The runs below search for the share of Hf replaced by Nb that gives HfAl (P4/mmm) a lattice parameter a of 2.990 Å, allowing 0.002 Å either way. They were done with r2SCAN in VASP. Within this data set, results can only be looked up at 0, 6.25, 12.5 and 25 %.

The first run, at 12.5 %, gives 2.966 Å. Since the value is too low and the direction is not yet known, a second run is made at 25 %. The result is 2.945 Å. That moved away from the target. The search therefore turns to 0 %, on the other side, which gives 2.991 Å. The result is within the tolerance, so the search stops here.